Locating the biaxial strain in the (001) plane at which HfSi3Ge2N8 (C2) reaches a target density

Target: a density of 5.499 g/cm³ for HfSi3Ge2N8 (C2), within 0.010 g/cm³. Variable: biaxial strain in the (001) plane. Method: MACE-MPA-0 in MACE 0.3.16. The available settings are limited to -3, -2, -1 and 0 %.

At −2 % the result is 5.669 g/cm³. The last result was too high. Given that stretching a crystal usually lowers its density, −1 % is chosen next. It yields 5.582 g/cm³. A straight line through the last two runs reaches the target at about 0.0 %. The nearest available setting, 0 %, gives 5.501 g/cm³. The target was 5.499 g/cm³. This result is within tolerance, and the search stops here.